For Mg2Ni (P6_222), which pressure brings the volume per atom to 14.749 Å³, within 0.100 Å³? Each trial is a SevenNet-0 calculation in SevenNet. The available settings are 0, 5, 10, 15 and 20 GPa. There are no runs at any other setting.

We start at 0 GPa. That gives 17.075 Å³. Current value: too high. The physics says that pressure lowers the volume per atom, so the next setting is 10 GPa, and it yields 15.389 Å³. Draw a straight line through the last two points: it hits the target near 13.8 GPa. We take 15 GPa, the closest setting, and get 14.817 Å³. That is within the tolerance, so the search stops here.